Setting the minimum direct gap of ZnGeO3 (R-3): a search over biaxial strain in the (0001) plane

At which biaxial strain in the (0001) plane does the minimum direct gap of ZnGeO3 (R-3) reach 5.255 eV, within 0.050 eV? This is answered with DSH calculations in the unnamed code. Before these calculations, all structures had been relaxed with r2SCAN. The available settings are limited to -2.4, -1.2, 0, +1.2 and +2.4 %.

The search begins at 0 %, with a result of 5.955 eV. The value is too high, and one run does not show the direction. A second run at +2.4 % gives 5.237 eV.

This meets the target of 5.255 eV within tolerance, so no further runs are needed. By interpolation, the value 5.255 eV is reached at about +2.34 %.